The aim here is to find at which biaxial strain in the (111) plane the band gap of CdS (zinc blende) comes to 0.926 eV, within 0.010 eV. I answer this with WC calculations in Quantum ESPRESSO 7.5. Calculations can be carried out only at the following settings: 0, +1, +2 and +3 %.

The initial calculation at +3 % resulted in 0.735 eV.

My first run, at an end of the range of settings, fell short of the target. With every remaining setting on one side of it, I continued with +1 % and obtained 0.859 eV.

A linear estimate from the last two runs places the target near -0.1 %. I therefore ran at 0 %, the closest setting available, and obtained 0.927 eV.

With this value inside the tolerance, I stopped the search after three runs in total.